Selection of crystals that contain lithium by formation energy

Among 14 crystals that contain lithium, one with a formation energy of -1.537 eV/atom, within 0.100 eV/atom, was sought. Each candidate was calculated in turn with PBEsol in Quantum ESPRESSO.

Before the search, the volume per atom of each candidate was already known from earlier calculations:

```
candidate   structure  volume per atom (Å³)
LiCuO2           Cmcm                  10.4
Li2LaAlO4        C2/m                  12.6
BaLi2          P6/mmm                  36.3
LiNbF6            R-3                  15.1
LiMnF3          P2_13                  11.3
NaLiGe2          Imm2                  25.7
LiSbS2           R-3m                  19.8
LiHgAs3O6          R3                  19.0
NaLiSi4N6          Cm                  10.3
Li4SiPCN3        Amm2                  16.2
LiTaCu2Se4      P-42m                  23.9
Li2CuAs       Heusler                  13.0
LiScO2       I4_1/amd                  10.0
LiCoO2           R-3m                   7.9
```

Candidates were chosen using a trend seen in earlier results for crystals that contain lithium, where a larger volume per atom mostly came with a higher formation energy. The search began with Li2CuAs, whose formation energy came out as -0.317 eV/atom. Since the value was too high, LiCoO2 was calculated next, as its volume per atom of 7.9 Å³ was smaller. The result was -1.582 eV/atom. This crystal met the target of -1.537 eV/atom and was therefore the one sought.